Problem: at which biaxial strain in the (0001) plane does the density of GaIn3P4 (R3m) reach 4.829 g/cm³, to within 0.010 g/cm³? We answer this with PBEsol+D3(BJ) calculations in SIESTA. Keep in mind that calculations are available only at -2.4, -1.6, -0.8 and 0 %, so the answer has to be one of these settings.

A first run at 0 % gives 4.695 g/cm³. So far the result is too low. Recall that stretching a crystal usually lowers its density. Following that, we try −0.8 % next and obtain 4.747 g/cm³. Drawing a straight line through the last two results, we expect the target at about −2.06 %. The nearest setting we can use is −2.4 %, and it gives 4.855 g/cm³. Since −2.4 % and −0.8 % bracket the target, the next run is at −1.6 %, in between. We obtain 4.800 g/cm³. There is no setting that works. The target of 4.829 g/cm³ falls between the results of the neighbouring settings −2.4 % and −1.6 %, and neither result is close enough. We take −2.4 %, the closer of the two, which gives 4.855 g/cm³. Connecting the two results with a straight line, the target is reached at about −2.02 %.